For AlNi (CsCl type), we look for the strain along [111] under uniaxial stress that brings the transverse strain to -0.413 %, within 0.040 %. Each setting is calculated with PBE, using CP2K. The available settings are -2, -1, +1 and +2 %. Runs at other values are not possible.

At +1 % the result is -0.196 %.

The value so far is too high. Since a crystal that is stretched in one direction usually shrinks across it, the next setting should lie on the side that corrects this, so the next run uses +2 %. It gives -0.393 %. That is close enough to the target -0.413 %, and the search ends after two runs.